Calculations with PBE in FLEUR MaX-R8.1 were run on 12 crystals that contain sulfur, one at a time, to find one whose band gap reached 1.510 eV within 0.100 eV. The calculations started from structures already relaxed with PBEsol. The table gives the known mean atomic mass of every candidate.

```
candidate         mean atomic mass (u)
DyNbS4 (I-4m2)                      64
Li4SeS (P4/mmm)                     23
Sn2SeS (P3m1)                       87
MgS2 (C2/m)                         29
KInS2 (R-3m)                        55
Ba4S3O (Pm-3m)                      83
Sn3TeSeS (I4mm)                     99
Sr4SeS3 (Pm-3m)                     66
CdHgSn2S4 (P3m1)                    85
La2S2O (P2_1/c)                     72
NaHS (P2_1/m)                       19
RbBiS2 (R-3m)                       90
```

For crystals that contain sulfur, earlier results showed mean atomic mass and band gap moving in opposite directions: where the mean atomic mass was higher, the band gap was mostly smaller. The candidates were chosen accordingly. Started with La2S2O, which gave 2.339 eV. Result too high. Moved to a higher mean atomic mass with RbBiS2 (90 u): 1.415 eV. Its result lay within the tolerance, so this was the crystal looked for. The search ended after two runs.